Finding a target volume per atom among crystals of space group Cm

We search 12 crystals of space group Cm for a volume per atom of 20.4 Å³ within 0.6 Å³, running r2SCAN+D3(BJ) in VASP 6.6.1 on one candidate after another. The table below lists the known mean atomic mass of each candidate.

| candidate | mean atomic mass (u) |
|---|---|
| NbW3Se4S4 | 90.7 |
| Mo4Se5S3 | 72.9 |
| InBiS3 | 84.0 |
| NaHf2HO5 | 51.2 |
| NbWTe2S2 | 99.3 |
| Re2Mo2Se7S | 95.8 |
| Bi2Sb2Se3S3 | 99.5 |
| W2SeS3 | 90.5 |
| W2MoSe3S3 | 88.5 |
| InBiTe3 | 141.3 |
| In6TeSe2S3 | 89.2 |
| InBi2SbTe6 | 142.0 |

Within crystals of space group Cm, a higher mean atomic mass mostly means a larger volume per atom, as earlier results show. This trend steers the selection. We start with NbW3Se4S4, which gives 19.6 Å³. To raise the value, we pick a crystal with a higher mean atomic mass, NbWTe2S2 at 99.3 u. It gives 21.9 Å³. The linear estimate from the last two results points to a mean atomic mass near 93.7 u. We take Re2Mo2Se7S (95.8 u), the nearest of those left, and get 20.1 Å³. This crystal fits the target of 20.4 Å³, and the search stops here.